At which biaxial strain in the plane normal to [111] does the energy above the undeformed crystal of TiPt3 (Cu3Au type) reach 22 meV/atom, within 2 meV/atom? Calculations with PBEsol in the unnamed plane-wave code are used to answer this question. Within this study, a crystal can be computed at -2.5, -2, -1.5, -1 and -0.5 % only.

The first run, at -1 %, gives 5 meV/atom. It is well established that the energy rises as the crystal is deformed further. As the current result was too low, the setting -1.5 % was the sensible next choice, and it returned 12 meV/atom. The change was in the right sense but too small, and the search proceeds further, to -2 %, where the result is 21 meV/atom. That is close enough to the target of 22 meV/atom, so the search stops after three runs.